Take ZrNbPb2O6 (P4/mmm). We change its biaxial strain in the (001) plane until the density is 8.634 g/cm³, within 0.020 g/cm³. The calculations are PBE, done in VASP 6.6.1. The catch is that runs exist for -4.5, -3, -1.5 and 0 % and for nothing in between.

We start at 0 %. The result is 8.145 g/cm³. Right now we are too low. From physics, stretching a crystal usually lowers its density. So the next run should use −1.5 %. That run gives 8.305 g/cm³. The last two runs define a straight line. That line reaches the target around −4.6 %. So we go to −4.5 %, which gives 8.624 g/cm³. That is close enough to the target. The search took three runs.

Here are all the runs from above, in the order they were made.

```
strain (%)	density (g/cm³)
0	8.145
-1.5	8.305
-4.5	8.624
```